Using r2SCAN in the unnamed plane-wave code, we will calculate the band gap of 14 films that contain oxygen one by one until we find one at 3.77 eV, allowing a deviation of 0.10 eV.

The table below collects the mean nearest-neighbour distance for all candidates, known from earlier calculations.

```
candidate,crystal structure,film,mean nearest-neighbour distance (Å)
TiO2(100),C2/m,5.8 Å,1.8352
ScZnAlO4(11-20),R3m,8.0 Å,1.8882
ScTaO4(100),Cmmm,13.3 Å,1.9180
LaTaO4(100),I-4m2,6.0 Å,1.9953
TiRuO4(010),Cmmm,9.9 Å,1.9102
MgTaNbO6(101),P-42_1m,8.4 Å,1.8958
SrZn2CdO4(110),–,"9 Å, Sr at the surface",2.1475
Bi2SeO6(110),Ccce,5.3 Å,1.8633
K2Ge2Pb2O7(10-10),P-3,15.0 Å,1.9622
LiTiO2(11-20),R-3m,8.6 Å,1.9523
Bi2SO2(100),Pnnm,7.6 Å,2.2711
GaInO3(0001),R-3,9.4 Å,1.9795
MgZnO2(11-20),R3m,8.1 Å,1.9167
HfGeO4(100),Cmmm,16.5 Å,1.9065
```

Since earlier results for films that contain oxygen show that a larger mean nearest-neighbour distance mostly comes with a smaller band gap, the mean nearest-neighbour distance gives us a hint about where to look. First on the list is Bi2SeO6(110), which gives a band gap of 3.52 eV. Because the result is too low, we choose TiO2(100), whose mean nearest-neighbour distance of 1.8352 Å is smaller. Its result is 3.75 eV. This crystal matches the target, which ends the search after two runs.